The question was at which biaxial strain in the (001) plane the density of ZrHfSi3 (Cc) came to 7.31 g/cm³, within 0.01 g/cm³. This was answered by PET-OMat-S calculations in UPET. Runs were possible only at -3.6, -2.4, -1.2 and 0 %.

First run at −2.4 %: 7.26 g/cm³. Result too low. Because stretching a crystal usually lowers its density, the search moved to −3.6 %, which returned 7.31 g/cm³. The result lay within the tolerance, so the search stopped there.